The task is to find the strain along [1-100] under uniaxial stress at which MgCd2Te2Se (P3m1) has a band gap of 1.517 eV, within 0.006 eV. The calculations are carried out with HSE06@PBE in GPAW. The crystal structures had been relaxed with PBEsol before these calculations were carried out. The runs are restricted to -2.4, -1.6, -0.8 and 0 %, and no other settings can be used.

The first run, at -0.8 %, gives 1.593 eV. That value is too high, but a single run does not show in which direction to move. A second run at 0 % gives 1.630 eV. From a straight line through the two most recent points, the target lies near -2.44 %. At -2.4 %, the nearest available setting, the result is 1.517 eV. This result is close enough to the target, so no further runs are needed.